### Which of the crystals that contain caesium has the wanted volume per atom

Task: among 9 crystals that contain caesium, identify one whose volume per atom is 32.013 Å³ to within 0.700 Å³. The volume per atom is obtained with PET-OMAD-S+D3(BJ) calculations in UPET, one crystal at a time. The table gives the known mean atomic mass of each candidate.

```
candidate      structure  mean atomic mass (u)
CsKNiF6            F-43m                 38.30
CsKPtF6            F-43m                 53.45
Cs2Sn2Br3Cl3        P4mm                 84.93
CsPbBr3             Pnma                115.96
Cs2LuAgI6          Fm-3m                131.01
Cs2NaYBr6          Fm-3m                 85.71
Cs2NaYCl6          Fm-3m                 59.04
Cs2NaLaCl6         Fm-3m                 64.04
Cs2NaLaBr2Cl4     I4/mmm                 72.93
```

Earlier results for crystals that contain caesium show that those with a higher mean atomic mass mostly have a larger volume per atom. This guides the choice.

1. First, CsKNiF6: 16.585 Å³.
2. Below target, so the next candidate has a higher mean atomic mass. This is Cs2NaYBr6, at 85.71 u, giving 33.413 Å³.
3. Linearly, the target corresponds to a mean atomic mass of about 81.77 u. Among the remaining crystals, Cs2Sn2Br3Cl3, with 84.93 u, is nearest. It gives 34.416 Å³.
4. For Cs2Sn2Br3Cl3 the value moved the wrong way, so the mean atomic mass is clearly not the only factor. The search carries on. Since the value exceeds the target, we choose a lower mean atomic mass: Cs2NaLaBr2Cl4 (72.93 u), which gives 32.426 Å³.

The result agrees with the target of 32.013 Å³ within the tolerance, so this is the crystal sought.